**Reaching a target minimum direct gap in Ba2LaTaO6 (R-3) by adjusting the biaxial strain in the (0001) plane**

For Ba2LaTaO6 (R-3), the aim is a minimum direct gap of 3.8 eV, within 0.1 eV. The biaxial strain in the (0001) plane is varied, and each setting is calculated with r2SCAN in the unnamed code. Calculations are available only at 0, +1.5, +3 and +4.5 %.

The initial run is made at 0 % and gives 4.3 eV. The opening run, at an outermost setting, returned a value above the target. All remaining candidates lie on one side of it. The search continues with +1.5 %, which gives 4.2 eV. The direction was correct, but the step was too short. The search continues at +4.5 %, which yields 3.8 eV. The target of 3.8 eV is thus met within the tolerance. The search ends after three runs.

The table below lists all runs described above. They appear in the order in which they were made.

```
strain (%)  minimum direct gap (eV)
0                               4.3
1.5                             4.2
4.5                             3.8
```